**Which share of Pt replaced by Pd brings the lattice parameter a of PtSi2 (Pnnm) to its target value**

Using PBEsol in the unnamed plane-wave code, we searched for the share of Pt replaced by Pd that brings the lattice parameter a of PtSi2 (Pnnm) to 5.71 Å, with a tolerance of 0.01 Å. The calculations could only be carried out at 0, 25, 50, 75 and 100 %, so the answer has to be read from these settings.

At 50 %, the first calculation returned 5.68 Å. That was lower than wanted, but one run could not show which way to go, so we probed at 25 % as well and found 5.66 Å. The value moved away from the target, so we went back past the earlier setting to 100 % and obtained 5.75 Å. Drawing a straight line through the two most recent results puts the target near 67 %. We therefore chose 75 %, which is as close as the settings allow, and found 5.71 Å. Since this is within the tolerance, the search was complete.